**The lattice parameter c of Mg2ZnHgS4 (I-42m) as a function of share of S replaced by Te: locating a target value**

The question is at which share of S replaced by Te the lattice parameter c of Mg2ZnHgS4 (I-42m) reaches 11.78 Å, within 0.08 Å. We answer it with r2SCAN calculations in the unnamed plane-wave code. The runs can only be carried out at the following settings: 0, 25, 50, 75 and 100 %.

We begin with 0 %, which yields 11.15 Å.

Because the opening run was made at an extreme setting and already gave a value that is too low, the search can only move in one direction. We continue with 50 %, which yields 11.81 Å.

The target is reached within the tolerance after two runs, and the search is complete.

For reference, interpolation between the runs gives about 47.7 % for exactly 11.78 Å.